The goal is a film height of 3.567 Å for WMoTe4 (single layer), within 0.004 Å. We look for the biaxial strain in its plane that gives it. The runs use LDA in GPAW. The catch is that runs exist for -1.5, -0.75, 0, +0.75 and +1.5 % and for nothing in between.

The search begins at 0 %, which gives 3.589 Å. The result is too high. We need a second point to see the trend. At -0.75 % we get 3.611 Å. The last two runs define a straight line. That line reaches the target around +0.75 %. So we go to +0.75 %, which gives 3.569 Å. This is close enough to 3.567 Å. We are done, after three runs.